Determination of the share of S replaced by Te at which GaInS2 (R3m) attains a specified lattice parameter c

For GaInS2 (R3m), the share of S replaced by Te is to be found at which the lattice parameter c equals 23.95 Å within 0.01 Å. Runs are made with PBE+D3(BJ) in the unnamed plane-wave code. Runs are limited to the following settings: 0, 25, 50, 75 and 100 %.

The initial run is carried out at 75 % and gives 24.42 Å.

This is too high. Since one run does not show which direction to take, a second run is made at 100 %, giving 24.74 Å.

On a straight line through the last two results the target lies near 38 %. This is approximated by 50 %, which gives 23.99 Å.

The change was in the right direction but too small. A run further on, at 0 %, gives 23.46 Å.

The target lies between the results at 0 % and 50 %, so 25 % is tried next. It gives 23.93 Å.

The results for 25 % and 50 %, two adjacent settings, bracket the target of 23.95 Å, yet neither lies within the tolerance, so no setting can be given. Of the two, 25 % comes closest, with 23.93 Å. The target is reached at about 33 % when a straight line is drawn between the two results.